The task: find the biaxial strain in the (001) plane at which ScAlGa6O12 (P1) has a band gap of 4.17 eV, give or take 0.01 eV. Each trial is an HSE06 calculation run in the unnamed code. A relaxation with PBE provided the crystal structures for these calculations. The available settings are limited to -0.75, 0, +0.75 and +1.5 %.

We start at 0 %. The result is 4.25 eV. Since the result is too high and one point says nothing about the trend, we also try +1.5 %. This gives 4.09 eV. Drawing a straight line through the last two points, we expect the target near +0.75 %. We run the closest setting, +0.75 %, and get 4.17 eV. The result falls within the tolerance, so the search is finished after three runs.